The question is at which strain along [010] under uniaxial stress the minimum direct gap of Si (Cmcm) reaches 0.416 eV, within 0.009 eV. I answer it with PBE calculations in VASP. I can run the calculations only at the following settings: -3.6, -2.4, -1.2 and 0 %.

My first calculation is at 0 %, with a result of 0.592 eV. I began at the extreme setting of the range. That result was above the target, which leaves only the settings on one side. With -1.2 % I get 0.549 eV. The direction was right, but the step too short. At -2.4 %, further on, the result is 0.495 eV. The linear estimate from the last two runs is about -4.2 %. The closest setting is -3.6 %. It gives 0.421 eV. The result lies within the tolerance. I end the search after four runs.